A target band gap among crystals that contain lithium

We have 9 crystals that contain lithium. We want one whose band gap is 1.818 eV, give or take 0.070 eV. Candidates are calculated one by one with LDA+U in SIESTA 5.4.2. Earlier calculations give the volume per atom of each candidate. They are listed below.

| candidate | structure | volume per atom (Å³) |
|---|---|---|
| Li8ZrSnO8 | Amm2 | 10.257 |
| Li8TiSnO8 | Amm2 | 9.972 |
| LiCuO | I4/mmm | 10.822 |
| LiTiSnSbO6 | R3 | 11.542 |
| Li2TiPbO4 | I-4m2 | 12.239 |
| Li8SnPbO8 | Amm2 | 10.455 |
| Li8SiSnO8 | Amm2 | 9.486 |
| Li8GeSnO8 | Amm2 | 9.816 |
| LiV4BiO12 | P-1 | 11.376 |

For crystals that contain lithium, earlier results link volume per atom and band gap. Where the volume per atom is larger, the band gap is mostly smaller. That steers the search.

Start with LiV4BiO12. The calculated band gap is 1.548 eV. Too low. The next candidate should have a smaller volume per atom. We take LiCuO (10.822 Å³), which gives 1.528 eV. This goes the wrong way. LiCuO breaks the rule of thumb, which shows that the volume per atom alone does not decide. The search continues. A smaller volume per atom should bring the value up. So we try Li8SnPbO8, at 10.455 Å³. The result is 1.774 eV. That matches 1.818 eV. The search ends after three runs.